Which of 11 crystals of four elements reaches a basal-plane Drude plasma energy of 4.4 eV, within 0.1 eV? PBEsol calculations in GPAW test one candidate at a time. The Fermi velocity of every candidate is known from earlier calculations and listed below.

| candidate | mean Fermi velocity (×10⁵ m/s) |
|---|---|
| TiAlPtRu (P4mm) | 3.368 |
| CuAgIrRu (P3m1) | 4.663 |
| TaWSiC (P3m1) | 3.313 |
| HfAlCoRh (P4mm) | 3.597 |
| TaMoAsC (P3m1) | 3.114 |
| NbVPC (R3m) | 3.486 |
| NbVCN (P3m1) | 2.840 |
| IrRuSiGe (P4mm) | 4.998 |
| NbWSiC (P3m1) | 2.985 |
| TaAlCuAg (P4mm) | 6.443 |
| NbAlCuAg (P4mm) | 6.447 |

For crystals of four elements, earlier results suggest that the basal-plane Drude plasma energy is mostly higher where the Fermi velocity is higher, so the choice follows the Fermi velocity. Starting with TaWSiC, the calculated basal-plane Drude plasma energy is 4.0 eV. Since the result falls short of the target, the next candidate is chosen with a higher Fermi velocity. This is HfAlCoRh, with a Fermi velocity of 3.597 ×10⁵ m/s, and its calculation yields 4.4 eV. This crystal fits the target, so the search stops here.